Calculations with PBE+D3(BJ) in the unnamed plane-wave code are used to find out which biaxial strain in the (0001) plane brings the density of NbWO4 (P-6m2) to 7.799 g/cm³, to within 0.009 g/cm³. No settings other than 0, +0.5, +1 and +1.5 % can be used in the calculations.

At 0 %, the first calculation gives 7.927 g/cm³. At this stage the value is too high. Since stretching a crystal usually lowers its density, the search moved to +0.5 %, and the calculation there gave 7.865 g/cm³.

A linear estimate from the last two runs gives about +1.03 %. The next run is therefore made at +1 %, the nearest available setting, and gives 7.804 g/cm³. With 7.804 g/cm³ at +1 %, the target is met, and the search ends after three runs.